### Crystals of space group R-3m screened for a prescribed basal-plane phonon-limited resistivity at 300 K

This section describes a search among 12 crystals of space group R-3m for a basal-plane phonon-limited resistivity at 300 K of 13.9 μΩ cm, with a tolerance of 1.0 μΩ cm. Calculations are performed with PBEsol in the unnamed code, one candidate at a time.

For each candidate, the Fermi velocity obtained in earlier calculations is shown below.

```
candidate	mean Fermi velocity (×10⁵ m/s)
Ti2CN	6.1
RuMo	5.7
Hf2BC	6.0
ZrTiC2	5.4
ZrTaGe2	4.5
Pt	3.5
Hf2GaC	6.1
AlPt	9.8
Ag2Au	12.8
In2SbP	8.1
Hf2AlC	5.5
Hf2InC	6.2
```

Candidates are selected using a trend found in earlier results for crystals of space group R-3m: those with a higher Fermi velocity mostly have a lower basal-plane phonon-limited resistivity at 300 K. The search starts with Ag2Au, which gives 2.2 μΩ cm. The last result falls short of the target. A candidate with a lower Fermi velocity is therefore calculated: AlPt (9.8 ×10⁵ m/s), which yields 6.7 μΩ cm. A linear estimate from the last two results places the target near a Fermi velocity of 5.0 ×10⁵ m/s. The closest remaining candidate is ZrTiC2, at 5.4 ×10⁵ m/s, which yields 16.5 μΩ cm. Drawing a straight line through the last two points, the target should sit near a Fermi velocity of 6.6 ×10⁵ m/s. Hf2InC is nearest among those left, with 6.2 ×10⁵ m/s, and comes out at 9.1 μΩ cm. From the last two results, a linear estimate points to a Fermi velocity of roughly 5.7 ×10⁵ m/s. Among those left, RuMo is closest with 5.7 ×10⁵ m/s. It returns 13.6 μΩ cm. The target is thereby met within the tolerance, and this crystal is taken as the one looked for.